**Tuning the gap between filled and empty levels of Si3N4 (P6_3/m) through the share of Si replaced by Nb**

Calculations with r2SCAN-L in VASP are used to find the share of Si replaced by Nb at which the gap between filled and empty levels of Si3N4 (P6_3/m) comes to 4.8 eV, within 0.2 eV. The atomic positions and cell shapes were taken from r2SCAN relaxations done beforehand. The available runs cover 0, 4.17, 8.33 and 16.67 % and nothing in between.

The search opens at 8.33 %, where the result is 0.5 eV.

The value is below the target. One point gives no direction, so we try 16.67 % next and get 0.0 eV.

That step went the wrong way, so the next run lies on the other side, at 4.17 %. It gives 0.8 eV.

The last step was in the right direction but too small. Pushing on to 0 % gives 4.7 eV.

With the target reached within the tolerance, no further runs are needed. In total the search took four runs.

All of the runs discussed above are gathered here in the order they were performed.

```
share replaced (%)  gap between filled and empty levels (eV)
8.33                                                     0.5
16.67                                                    0.0
4.17                                                     0.8
0                                                        4.7
```